# Searching among crystals that contain lead for a target effective hole mass

Among 10 crystals that contain lead, we search for one with an effective hole mass of 0.508 mₑ within 0.070 mₑ, calculating each candidate separately with PBE in VASP 6.6.1.

Values of band gap from earlier calculations are collected for all candidates in the following table.

```json
[
  {"candidate": "BaZr2TiPb2O9 (P3m1)", "band gap (eV)": 2.591},
  {"candidate": "CdPb3Te3S (Pmm2)", "band gap (eV)": 0.482},
  {"candidate": "Ba3Nb2PbO9 (P-3m1)", "band gap (eV)": 2.356},
  {"candidate": "SrPbS2O8 (Pmc2_1)", "band gap (eV)": 4.328},
  {"candidate": "CsPbICl2 (Pmmm)", "band gap (eV)": 2.666},
  {"candidate": "Ca3PbF8 (Cmmm)", "band gap (eV)": 5.128},
  {"candidate": "CdPb2Se3 (P-3m1)", "band gap (eV)": 0.541},
  {"candidate": "SnPb4Te5 (I4/mmm)", "band gap (eV)": 0.576},
  {"candidate": "Sc2ZrPbO6 (Pmn2_1)", "band gap (eV)": 3.058},
  {"candidate": "Cs4Sn3PbI12 (I4/m)", "band gap (eV)": 0.855}
]
```

The choice was guided by earlier results for crystals that contain lead, among which those with a larger band gap mostly also have a larger effective hole mass.

For the first candidate, Ca3PbF8, the result is 4.591 mₑ.

Since the value is too high, the next candidate is CdPb3Te3S, with a smaller band gap of 0.482 eV. Its result is 0.546 mₑ.

The result matches the target of 0.508 mₑ within the tolerance, so this crystal is the one sought.